Using PBE in VASP 6.6.1, I searched for the biaxial strain in the (11-20) plane that brings the minimum direct gap of SiO2 (P6_322) to 5.51 eV, within 0.01 eV. The available settings are -0.75, 0, +0.75 and +1.5 %. No runs are possible between or beyond these values.

The search began at 0 %, with a result of 5.48 eV. The result lies below the target, but one run says nothing about the direction, so I added a run at +1.5 %. That gave 5.41 eV. Following a straight line through the last two runs leads to about -0.64 %. The nearest available setting, -0.75 %, gave 5.51 eV. Since this lies within the tolerance, no further runs were needed. The search took three runs in total.

The table below lists every run described above, in the order in which I made them.

<table>
<tr><th>strain (%)</th><th>minimum direct gap (eV)</th></tr>
<tr><td>0</td><td>5.48</td></tr>
<tr><td>1.5</td><td>5.41</td></tr>
<tr><td>-0.75</td><td>5.51</td></tr>
</table>